Search among 10 crystals that contain nitrogen for a band gap of 0.78 eV, within 0.05 eV. Method: r2SCAN+rVV10 in VASP 6.6.1, one candidate per run. The calculations use structures relaxed earlier with PBE. Candidates and their known mean atomic mass:

```
candidate   structure  mean atomic mass (u)
Sc3AlN4         Pm-3m                 27.23
Sc8AlInN10       R-3m                 32.08
RbMnCuN2        P-4m2                 46.39
Hf4CN            Cmmm                123.33
Zr3Ge3N8           R3                 43.12
TaNbN          P4/nmm                 95.95
WMoSiN           Pmm2                 80.47
AlGa3In4N8         Pm                 50.47
ScAlN2           C2/m                 24.99
VWCN              R3m                 65.20
```

Guide for the choice: in earlier results on crystals that contain nitrogen, those with a higher mean atomic mass mostly had a smaller band gap.

1. The search begins with WMoSiN, which gives 0.00 eV.
2. Below target. Sc8AlInN10, whose mean atomic mass is lower at 32.08 u, gives 0.67 eV.
3. That is too low. Next comes a crystal with a lower mean atomic mass: ScAlN2, at 24.99 u. It gives 1.19 eV.
4. Linear estimate: target at mean atomic mass ≈ 30.58 u. The closest remaining candidate, Sc3AlN4 at 27.23 u, gives 0.81 eV.

With a target of 0.78 eV, this crystal meets the criterion, and no further crystals are needed.